Calculations with r2SCAN in VASP are used to search 9 films with (010) faces for one whose electron affinity comes to 2.045 eV, allowing a deviation of 0.100 eV, with one candidate calculated at a time. The crystal structures used in these calculations had previously been relaxed with PBEsol.

For each of the candidates, the band gap is known from previous calculations, as summarised in the table that follows.

```
candidate	crystal structure	film	band gap (eV)
AlGa2AsP2(010)	Cm	7.8 Å	1.45
Li4BrCl3(010)	C2/m	7.3 Å	5.65
AlGa3As2P2(010)	Cm	3.9 Å	2.06
SnS(010)	Pnma	4.0 Å	1.47
Al2GaInSb4(010)	Cm	6.6 Å	0.18
AlGaInSb3(010)	Cm	13.3 Å	0.87
Y2AlGaN4(010)	Cm	5.2 Å	1.53
Al2GaIn3As3P3(010)	Cm	18.4 Å	1.37
BaCSNCl(010)	P2_1/m	9.1 Å	4.43
```

Previous results for films with (010) faces suggest an opposing trend: where the band gap is larger, the electron affinity is mostly smaller, and the search draws on this.

For the first candidate, Li4BrCl3(010), the result is 1.256 eV. This falls short of the target, and the search therefore turns to a crystal with a smaller band gap, namely BaCSNCl(010) (4.43 eV). Its result is 1.479 eV. A linear estimate based on the last two results suggests a band gap of about 1.33 eV. Of the remaining crystals, Al2GaIn3As3P3(010) (1.37 eV) lies nearest to this, and its result is 4.075 eV. Because the value exceeds the target, AlGa3As2P2(010) is tried next, since its band gap of 2.06 eV is larger. It returns 3.673 eV. After four runs, the search ends without a match. Taken together with the rule that guided the selection, the results so far place the wanted crystal at a band gap between 2.06 eV and 4.43 eV, yet none of the candidates still untried falls within that interval. The closest result obtained was that of BaCSNCl(010), at 1.479 eV.